# Which strain along [0001] under uniaxial stress gives LuF3 (P-3m1) the mean nearest-neighbour distance we want?

Using SevenNet-0 in SevenNet, we search for the strain along [0001] under uniaxial stress at which the mean nearest-neighbour distance of LuF3 (P-3m1) equals 2.1774 Å within 0.0020 Å. In this exercise, calculations are limited to -3.6, -2.4, -1.2 and 0 %.

The calculation at 0 % comes out at 2.2009 Å.

So far the value is too high. Since stretching a crystal usually moves its atoms apart, the next run uses -2.4 %, which gives 2.1771 Å.

We are within the tolerance now, so the search stops here after two runs.